Our task is to locate the biaxial strain in the (0001) plane that brings the strain normal to the plane of Nb2AsC (P6_3/mmc) to 1.19 %, within 0.20 %, by means of PBEsol calculations in the unnamed plane-wave code. Calculations are available only at the following settings: -2.4, -1.2, +1.2 and +2.4 %.

The first run, at +2.4 %, gives -2.03 %. Because a crystal that is stretched in a plane usually gets thinner across it, a result that is too low tells us on which side of the current setting to look. The next run uses -1.2 % and yields 1.29 %. This agrees with the target within the tolerance, and the search concludes. Interpolated between the runs, the setting for exactly 1.19 % is about -1.09 %.